## Searching crystals that contain carbon for a chosen density of states near the Fermi level

Which of 9 crystals that contain carbon has a density of states near the Fermi level of 0.347 states/eV per atom, within 0.010 states/eV per atom? To answer this, we calculate the density of states near the Fermi level with revPBE in ABINIT 10.8.3, one candidate at a time. These calculations start from structures that had been relaxed with r2SCAN, not with the method used for the values themselves. Each candidate's mean atomic mass is known in advance. The values are as follows.

| candidate | structure | mean atomic mass (u) |
|---|---|---|
| SiC | NiAs type | 20 |
| Hf3Ta3C4 | P3m1 | 113 |
| TiMoCN | R3m | 42 |
| WSiC2 | P6_3mc | 59 |
| GePb4C3 | P-4m2 | 117 |
| Si2Ge2SnC | Cm | 55 |
| Si4GeC3 | P-4m2 | 28 |
| TiWCN | R3m | 64 |
| SiC | rock salt | 20 |

For crystals that contain carbon, a higher mean atomic mass has mostly gone together with a higher density of states near the Fermi level in earlier results. We use this to decide which candidate to try. The search starts with Si2Ge2SnC, which gives 0.140 states/eV per atom. Below the target: a higher mean atomic mass is needed, and Hf3Ta3C4, at 113 u, gives 0.467 states/eV per atom. This is too high, so a crystal with a lower mean atomic mass comes next: TiWCN, with 64 u. It gives 0.339 states/eV per atom. Since the result lies within the tolerance of the target, this is the crystal we were searching for.